Search over strain along [001] under uniaxial stress for a target transverse strain in Zr2HfTiO8 (I-42m)

At which strain along [001] under uniaxial stress does the transverse strain of Zr2HfTiO8 (I-42m) come to -0.11 %, within 0.03 %? The question was answered with r2SCAN calculations carried out in VASP. Runs are available at -1.5, -0.75, +0.75 and +1.5 % and at no other settings, which means the setting in question can only be one of these.

The first run, at -0.75 %, gives 0.13 %. It is known that a crystal that is stretched in one direction usually shrinks across it. With the current value too high, this pointed the search toward +0.75 %, and the run there gave -0.13 %. This lies within the tolerance, so the search ends here after two runs.